At what biaxial strain in the (001) plane does ScInCu2O4 (C2/m) get a density of 5.593 g/cm³, within 0.008 g/cm³? Calculations with PET-OMAD-S in UPET 0.3.1 answer that. Keep in mind that calculations could only be done for -3, -2, -1 and 0 %.

At -2 %, the first calculation comes out at 5.645 g/cm³. Given that stretching a crystal usually lowers its density and that the result is too high, -1 % is next. That run returned 5.594 g/cm³. That is within tolerance of the target, so the search stops here.